At which biaxial strain in the (001) plane does the mean nearest-neighbour distance of Hf2GeSnO8 (Cmmm) reach 1.978 Å, within 0.001 Å? Calculations with PBEsol in VASP are used to answer this question. Calculations are available only at the following settings: -0.5, 0, +0.5 and +1 %.

A first calculation at +0.5 % yields 1.982 Å. It is well established that stretching a crystal usually moves its atoms apart. As the current result was too high, the setting −0.5 % was the sensible next choice, and it returned 1.973 Å. Drawing a straight line through the last two points places the target near +0.06 %. The run is made at 0 %, the nearest possible setting, and returns 1.978 Å. That is close enough to the target of 1.978 Å, so the search stops after three runs.